The task is to find the biaxial strain in the (001) plane that brings the density of CoNi2PtSi4 (P2_1/m) to 7.81 g/cm³, within 0.01 g/cm³. Calculations with PBE in CP2K 2026.2 answer it. We restrict the search to -1.6, -0.8, 0, +0.8 and +1.6 %, since the setup allows runs at these settings only.

The first run, at 0 %, gives 7.76 g/cm³. The last run leaves the value too low. It is known that stretching a crystal usually lowers its density. Accordingly, the next run takes -1.6 %, giving 7.90 g/cm³. A straight line through the last two runs reaches the target at about -0.57 %. The nearest available setting is -0.8 %, and it gives 7.83 g/cm³. The results for the neighbouring settings -0.8 % and 0 % straddle 7.81 g/cm³, and neither is close enough. The search settles on -0.8 %, the closer of the two, with 7.83 g/cm³. A linear fit between them reaches the target at about -0.57 %.